The following question is considered: at which pressure is a volume per atom of 9.20 Å³ obtained for GaN (rock salt), within 0.02 Å³? It is answered by calculations with PBEsol in the unnamed code. The settings open to calculation are restricted to -2, -1, 0, 0.3, 0.7, 1.5, 3, 5 and 7.5 GPa.

The starting point is 0 GPa, for which 9.39 Å³ is found. Because the current result is too high and pressure lowers the volume per atom, the search proceeds to 0.7 GPa. The value found there is 9.36 Å³. A straight line drawn through the last two points meets the target at about 4.43 GPa. The next run is carried out at the nearest available setting, 5 GPa, with the result 9.20 Å³. This value lies within the tolerance of the target, so the search is concluded after three runs.